This study searches 10 crystals of space group Fm-3m that contain chlorine for a maximum zone-centre phonon frequency without LO shift of 280.88 cm⁻¹ within 7.00 cm⁻¹. Each candidate is evaluated in turn with PET-OMat-S as implemented in UPET 0.3.1. Earlier calculations provide the volume per atom for every candidate, as summarised in the following table.

```
candidate  volume per atom (Å³)
Rb2TiCl6                 29.907
VWCl2F6                  15.160
Rb2TeCl6                 32.708
Rb2MoCl6                 30.059
VCrCl2F6                 13.243
Rb2TaCl6                 30.441
Li2PtCl6                 24.492
Rb2HfCl6                 31.476
Rb2WCl6                  30.113
VMoCl2F6                 14.201
```

For crystals of space group Fm-3m that contain chlorine, earlier data suggest that the maximum zone-centre phonon frequency without LO shift is mostly lower where the volume per atom is larger, which is used to direct the search. VMoCl2F6 is calculated first and gives 479.58 cm⁻¹. With the value too high, a larger volume per atom is sought, and Li2PtCl6 (24.492 Å³) is selected. It returns 347.57 cm⁻¹. A straight line through the last two results places the target at a volume per atom of about 29.691 Å³. Of the remaining candidates, Rb2TiCl6 (29.907 Å³) comes closest and gives 313.60 cm⁻¹. As this exceeds the target, a crystal with a larger volume per atom is chosen next: Rb2HfCl6, with 31.476 Å³, which gives 320.93 cm⁻¹. The calculation for Rb2HfCl6 runs against the rule of thumb, moving away from the target, so the volume per atom cannot be the only guide. We continue with the remaining candidates. Since the result lies above the target, the next candidate should have a larger volume per atom. The choice is Rb2TeCl6 (32.708 Å³), giving 278.80 cm⁻¹. Agreement with 280.88 cm⁻¹ is achieved within the tolerance, identifying this crystal as the one sought.